Adjusting the share of Cd replaced by Zn to reach a target Poisson's ratio in CdTe (zinc blende)

Using PBEsol in Quantum ESPRESSO, I searched for the share of Cd replaced by Zn at which the Poisson's ratio of CdTe (zinc blende) equals 0.298, within a tolerance of 0.002. Runs are possible only at the following settings: 0, 25, 50, 75 and 100 %.

A first run at 25 % gave a value of 0.339. Since the value was too high and the direction was not yet known, I made a second run at 75 %, obtaining 0.313. The last step went the right way but not far enough, so I went further, to 100 %. It gave 0.298. As this is within the tolerance, no further runs were needed. The search took three runs in total.